Which of 10 crystals of four elements has a band gap of 2.4 eV, within 0.1 eV? We calculate the band gap with PBEsol in GPAW 26.7.0, one candidate at a time.

For every candidate, we already know the mean atomic mass, listed here:

| candidate | structure | mean atomic mass (u) |
|---|---|---|
| GaIn3Sb2As2 | Cm | 100.94 |
| LuSc2BiO6 | P4/mmm | 56.99 |
| In2Sb2As3P | Pmm2 | 91.11 |
| CaZnSnSe4 | Aem2 | 77.15 |
| CuBiTeSe | R3m | 119.77 |
| NaCdHBr2 | Pmmm | 59.24 |
| Al2In2SbAs3 | Amm2 | 78.77 |
| ZrTi2SnO8 | Pmm2 | 36.14 |
| KH2Br3O | Pc | 42.40 |
| CoPtSiGe | P2_1 | 88.68 |

Earlier results for crystals of four elements guide the search. In these crystals, the band gap is mostly smaller when the mean atomic mass is higher.

A first calculation for In2Sb2As3P yields 0.0 eV.

The result lies below the target. We therefore turn to ZrTi2SnO8, whose mean atomic mass of 36.14 u is lower, and obtain 2.4 eV.

That matches the target of 2.4 eV, and the search stops after two runs.